The task is to find, among 12 films with (110) faces, a crystal whose surface energy is 1.11 J/m², allowing a deviation of 0.07 J/m². We calculate the candidates one after another with PBEsol in VASP. For each candidate, the mean nearest-neighbour distance is known from earlier calculations and is shown below.

| candidate | crystal structure | film | mean nearest-neighbour distance (Å) |
|---|---|---|---|
| Li3Cd(110) | Fm-3m | 4.7 Å | 2.851 |
| TlBr(110) | rock salt | 13.9 Å | 3.132 |
| Ta2O5(110) | Cmmm | 11.1 Å | 1.905 |
| MoAs(110) | I4_1md | 8.2 Å | 2.467 |
| YSc4N5(110) | C2/m | 9.1 Å | 2.091 |
| ScS(110) | rock salt | 7.3 Å | 2.510 |
| ZrCd2(110) | I4/mmm | 8.8 Å | 2.994 |
| FeSi(110) | CsCl type | 17.4 Å | 2.333 |
| TiAg2Au(110) | P4/mmm | 9.5 Å | 2.801 |
| Co2Pd(110) | I4/mmm | 9.2 Å | 2.401 |
| LiSc2Pt(110) | Heusler | 4.6 Å | 2.676 |
| FeRh(110) | CsCl type | 8.4 Å | 2.526 |

Among films with (110) faces, a larger mean nearest-neighbour distance has mostly gone together with a lower surface energy in earlier results. This helps us decide which candidate to try next.

A first calculation is made for TlBr(110). The result is 0.16 J/m². This is too low, so we next choose a crystal with a smaller mean nearest-neighbour distance: LiSc2Pt(110), whose mean nearest-neighbour distance is 2.676 Å. It gives 1.28 J/m². The last two results define a straight line, which reaches the target at a mean nearest-neighbour distance of approximately 2.745 Å. The remaining candidate nearest to this is TiAg2Au(110), with 2.801 Å, and it gives 1.15 J/m². This is the crystal we were looking for, and the search ends here after three runs.